Tuning the minimum direct gap of GaAlAs2 (P3m1) through the biaxial strain in the (0001) plane

The minimum direct gap of GaAlAs2 (P3m1) is to be brought to 0.71 eV, within 0.03 eV, by choosing the biaxial strain in the (0001) plane. Calculations use PBEsol in SIESTA 5.4.2. Before these calculations, the structures were relaxed with r2SCAN. Only the settings 0, +1.2, +2.4 and +3.6 % are available for calculation.

The search starts at +1.2 %, which gives 0.88 eV.

The value is too high. The direction is not yet known, so a further run is made at +3.6 %. It yields 0.47 eV.

The last two runs, joined by a straight line, point to about +2.2 %. The closest available setting, +2.4 %, gives 0.71 eV.

This is within the tolerance. The search is complete.

The following table gives every run described above, in the order of execution.

```
strain (%)  minimum direct gap (eV)
1.2                            0.88
3.6                            0.47
2.4                            0.71
```